### A target formation energy among crystals of space group Immm

Which of 15 crystals of space group Immm has a formation energy of −2.141 eV/atom, within 0.080 eV/atom? Calculations with HSE06 in the unnamed code, one candidate at a time, can find out. Each candidate comes with a known mean atomic mass, shown in the following table.

```
candidate  mean atomic mass (u)
Sc2TeS2                   56.33
Y2TaN3O                   59.54
Ba2CuO3                   64.37
Zr2AlSi2                  53.12
Mg2NbO3                   31.59
Ti2VC3                    30.45
Hf2AlSi2                  88.03
WMo3                     117.92
Nb2PtSi2                  87.41
Lu2AlSi2                  86.62
Ir3SnO8                   68.61
Hf2SiSnO8                 52.65
Sc2TaN3O                  46.98
V3GeS8                    40.16
Ti3SnO8                   32.53
```

Among crystals of space group Immm, a higher mean atomic mass has mostly gone together with a higher formation energy in earlier results, and that pattern guides the search.

To begin, Sc2TaN3O is calculated. Its formation energy is −1.584 eV/atom. Too high, then. Next is Mg2NbO3, whose mean atomic mass of 31.59 u is lower, and it yields −2.147 eV/atom. This crystal fits, and the search ends here.